Finding the share of Sc replaced by Hf that gives Sc6FeSb2 (P-62m) a chosen density

The task is to find the share of Sc replaced by Hf at which Sc6FeSb2 (P-62m) has a density of 11.607 g/cm³, to within 0.400 g/cm³. The calculations use PBEsol in VASP. Only the following settings are available for runs: 0, 16.7, 66.7, 83.3 and 100 %.

A first calculation at 16.7 % yields 6.227 g/cm³. The value is below the target. With only one run we do not yet know the direction, so we try 0 % and obtain 4.971 g/cm³.

Drawing a straight line through the last two results, we expect the target near 88 %. We run at 83.3 %, the closest setting available, and obtain 11.337 g/cm³. We have reached the target of 11.607 g/cm³ within the tolerance, which ends the search.